The aim of this search is the biaxial strain in the (001) plane that brings the Fermi velocity of Fe (bcc) to 3.89 ×10⁵ m/s within 0.02 ×10⁵ m/s. All runs use PBE in CP2K 2026.2. For this question I am limited to the settings -1.5, 0, +1.5 and +3 %, and I cannot place runs between them.

At 0 % I get 4.06 ×10⁵ m/s. This is too high. One run does not tell me which direction to go, so I made a second run at +3 %, which gives 3.69 ×10⁵ m/s.

Drawing a straight line through the last two results, I estimate the target at roughly +1.4 %. I ran the closest available setting, +1.5 %, and got 3.90 ×10⁵ m/s. With that, the target of 3.89 ×10⁵ m/s is met within the tolerance, after three runs in total.